The question is which biaxial strain in the (0001) plane brings the volume per atom of CuAu2 (P-3m1) to 15.43 Å³, within 0.02 Å³. Runs with AM05 in VASP 6.6.1 are used to find it. Each calculation must use one of the settings -0.75, 0, +0.75 and +1.5 %. Settings outside this list are not available.

The first run, at 0 %, gives 15.31 Å³. It is known that stretching a crystal usually gives it more volume. With the current value too low, this fixes the side on which the next setting lies. The run at +0.75 % gave 15.42 Å³. With this result, the target of 15.43 Å³ is met within the tolerance. The search is complete.